For MnFe3Co2 (P4/mmm), the biaxial strain in the (001) plane was sought at which the density of states near the Fermi level equalled 0.90 states/eV per atom to within 0.01 states/eV per atom. All runs used PBE in VASP 6.6.1. Only the settings -3, -2, -1 and 0 % were available for runs.

Run one was done at 0 % and gave 0.86 states/eV per atom. The search started from an end setting, where the value was found to be too low. This left settings on one side only. -2 % followed and yielded 0.93 states/eV per atom.

A linear estimate from the last two results put the target at about -1.1 %. The run was made at -1 %, the closest setting, and gave 0.90 states/eV per atom. This satisfied the target value, 0.90 states/eV per atom, within the tolerance. The search was stopped after three runs.